### Minimum direct gap among crystals of three elements

We search 9 crystals of three elements for a minimum direct gap of 3.55 eV, within 0.10 eV. The calculations use TM in VASP 6.6.1. One candidate is done at a time. Earlier calculations give the mean nearest-neighbour distance of each candidate:

```
candidate,structure,mean nearest-neighbour distance (Å)
LaNbO4,I4_1/a,1.98
Ta3NbO10,Cm,1.94
Si3SnO8,Cmmm,1.81
Hf3SnO8,Immm,2.08
LaNbSe4,I4_1/a,2.52
CaTiO3,R-3,1.98
LiInO2,R-3m,2.21
Mg3CdTe4,P-43m,2.78
LiInSe2,R-3m,2.75
```

The choice rests on earlier results for crystals of three elements. In these, the minimum direct gap mostly falls as the mean nearest-neighbour distance rises. First candidate: Mg3CdTe4, giving 2.19 eV. Since the result is too low, the next candidate has a smaller mean nearest-neighbour distance. This is LaNbSe4, with 2.52 Å. Its result: 0.90 eV. For LaNbSe4 the value went the wrong way. The rule of thumb failed here. The mean nearest-neighbour distance is not the only factor. The search continues. Since the result is too low, the next candidate has a smaller mean nearest-neighbour distance. This is Si3SnO8, with 1.81 Å. Its result: 3.56 eV. This is the crystal that was sought.